The share of O replaced by S giving a mean nearest-neighbour distance of 2.324 Å ± 0.020 Å for W2MoO9 (Cmmm) is sought. Runs are made with PBEsol in VASP. The available settings are limited to 0, 33.3, 66.7, 88.9 and 100 %.

Run 1, at 66.7 %: 2.114 Å.

Too low, but one run does not show which way to go. At 100 %, 2.319 Å is obtained. The value is within the tolerance, and the search was stopped here, after two runs.